This entry records the search for a crystal, among 11 crystals that contain germanium, with a minimum direct gap of 4.0 eV, within 0.2 eV. The minimum direct gap is calculated with HSE06 in VASP, one candidate at a time. All structures used here were previously relaxed with LDA.

The following table lists the candidates together with their mean atomic mass, which is already known.

| candidate | structure | mean atomic mass (u) |
|---|---|---|
| SiGeSn2O8 | Cmm2 | 39 |
| GeO2 | P4_2/mnm | 35 |
| Si3Ge3N8 | Pm | 30 |
| Ge3Sn3N8 | Pm | 49 |
| GeSn5N8 | Pm | 56 |
| GeO2 | P3_121 | 35 |
| Sc2GeTe2Se2 | Imm2 | 82 |
| Al4Ge | R-3m | 36 |
| MgZnGe2O6 | R3 | 33 |
| Sc2TiGeO6 | R3 | 31 |
| Si2Ge2SnC | P3m1 | 55 |

Earlier results for crystals that contain germanium show that those with a higher mean atomic mass mostly have a smaller minimum direct gap. This trend guides the choice of the next candidate.

MgZnGe2O6 is taken as the starting candidate, and its minimum direct gap is found to be 5.3 eV.

With the value too high, SiGeSn2O8 is chosen next for its higher mean atomic mass of 39 u. The calculation returns 3.6 eV.

From the last two results, a linear estimate suggests a mean atomic mass of about 38 u. The nearest candidate still available is Al4Ge, with a mean atomic mass of 36 u. It returns 1.0 eV.

With Al4Ge, the value departs from the target rather than approaching it, so the mean atomic mass cannot be the sole guide. The search is continued. With the value too low, GeO2 (P4_2/mnm) is chosen next for its lower mean atomic mass of 35 u. The calculation returns 3.9 eV.

This crystal therefore meets the target of 4.0 eV within the tolerance and is the one sought.